The basal-plane product of resistivity and mean free path of Al2Cu (I4/mcm) should reach 8.193 ×10⁻¹⁶ Ω m², within 0.010 ×10⁻¹⁶ Ω m². The pressure needed for this is found by PBEsol calculations in VASP 6.6.1. The available settings are limited to 0, 3, 6 and 9 GPa.

At 0 GPa, the first run yields 7.898 ×10⁻¹⁶ Ω m². With the value of the first run too low at the extreme setting, the search can proceed in one direction only. It continues with 3 GPa, giving 8.021 ×10⁻¹⁶ Ω m². A straight line through the two latest results meets the target near 7.2 GPa, so 6 GPa is run next. It gives 8.029 ×10⁻¹⁶ Ω m². The last step went the right way but not far enough, so 9 GPa is next. It gives 8.191 ×10⁻¹⁶ Ω m². This satisfies the target within tolerance, and the search ends.